This search looks for the share of Rb replaced by K that gives Rb2NiO2 (I4/mmm) a Poisson's ratio of 0.2865, within 0.0008. All runs use PBE in the unnamed code. Runs can only be done at the following settings: 0, 25, 50, 75 and 100 %.

We start at 75 % and get 0.2826.

The value is too low, but one run does not show the direction. We try 100 % next and get 0.2755.

A linear estimate from the last two runs gives about 61 %. The nearest setting we can use is 50 %, and it gives 0.2864.

The target of 0.2865 is met within the tolerance, and the search ends here.

The table below collects every run from this page, in the order they were made.

| share replaced (%) | Poisson's ratio |
|---|---|
| 75 | 0.2826 |
| 100 | 0.2755 |
| 50 | 0.2864 |